On the biaxial strain in the (0001) plane required for a given density of InN (wurtzite)

Calculations with PET-OMat-S+D3(BJ), performed in UPET, are used to determine the biaxial strain in the (0001) plane at which InN (wurtzite) attains a density of 6.552 g/cm³, to within 0.010 g/cm³. The set of settings at which calculations were possible is limited to 0, +1, +2 and +3 %.

The search begins at 0 %, where the value obtained is 6.791 g/cm³.

The search has so far produced a value that is too high. As stretching a crystal usually lowers its density, the next run is made at +2 %, which returns 6.628 g/cm³.

A straight line through the preceding two runs meets the target at approximately +2.9 %. Since +3 % is the nearest setting available, the calculation is made there, giving 6.554 g/cm³.

This value meets the target of 6.552 g/cm³ within the tolerance, so no further runs are required.